We look for the share of Sn replaced by Ge at which MgSn5O6 (Pmm2) has a mean nearest-neighbour distance of 2.04 Å, within 0.01 Å, using r2SCAN+rVV10 in the unnamed code. The set of possible settings is limited to 0, 20, 60, 80 and 100 %.

Our first run is at 0 %. It yields 2.13 Å.

An extreme setting was used first, and the result was too high. The remaining candidates all lie on one side of it. Next is 60 %, with a result of 2.04 Å.

That is within the tolerance, which ends the search after two runs.